At which share of Pb replaced by Sn does the Debye temperature of LaPb3 (Cu3Au type) reach 152.4 K, within 3.0 K? We answer this with calculations using PBE in GPAW. Runs are available at 0, 33.3, 66.7 and 100 % and at no other settings.

Starting at 66.7 %, the calculation returns 186.6 K. That is too high. With one run we cannot yet tell which way to go, so we try 100 % next and get 211.7 K. The straight line through our last two points crosses the target near 21 %. Running at 33.3 %, the closest setting, gives 167.3 K. A linear estimate from the last two runs points to about 11 %. The nearest setting available is 0 %, and there the result is 152.3 K. That is within the tolerance, and no further runs are needed.